This section looks for the biaxial strain in the (0001) plane that gives MgZn7S8 (P3m1) a band gap of 2.03 eV, within 0.01 eV. All runs use PBE in Quantum ESPRESSO. Calculations are available only at 0, +1, +2 and +3 %.

A first calculation at 0 % yields 2.18 eV.

A value that is too high came from the first run. That run used a setting at the end of the range. The remaining candidates all lie on one side. +1 % comes next. The result is 2.14 eV.

A straight line through the last two runs reaches the target at about +3.8 %. The nearest available setting is +3 %. It gives 1.93 eV.

By a straight line through the last two results, the target lies at about +2.0 %. Of the available settings, +2 % is nearest. It yields 2.03 eV.

The tolerance is met. The search took four runs in total.